Here the search runs over 9 point defects in crystals that contain rubidium: the aim is a defect formation energy of -1.268 eV, within 0.300 eV, and each candidate is calculated on its own with r2SCAN in the unnamed code.

Here are the candidates alongside their maximum shift of a host atom, as found in earlier calculations.

```
candidate,crystal structure,defect,max. shift of a host atom (Å)
Rb2SbCl6,Fm-3m,"O interstitial, cell of 37 atoms",0.8
RbGaSbH,P3m1,"Ga-on-Sb antisite, cell of 36 atoms",0.1
Rb2SnBr3Cl3,Fmm2,"Cl interstitial, cell of 37 atoms",0.5
RbSn2AsBr2,P-6m2,"Rb interstitial, cell of 25 atoms",2.4
RbKBa6,P-6m2,"Ba vacancy (site 2 of 2), cell of 23 atoms",0.2
RbTlTe,Pnma,"Tl-on-Rb antisite, cell of 24 atoms",0.1
RbCaF3,cubic perovskite,"F vacancy, cell of 39 atoms",0.1
RbIn2Au4,I4/mcm,"In vacancy, cell of 27 atoms",0.1
RbBe2BO3F2,R32,"B vacancy, cell of 35 atoms",0.1
```

Among point defects in crystals that contain rubidium, a larger maximum shift of a host atom has usually gone together with a lower defect formation energy. That pattern steers the search. First up is the O interstitial in Rb2SbCl6: its defect formation energy comes out at 0.355 eV. To bring the value down, the next choice has a larger maximum shift of a host atom: the Rb interstitial in RbSn2AsBr2, at 2.4 Å, giving -1.196 eV. This crystal is the one the search set out to find.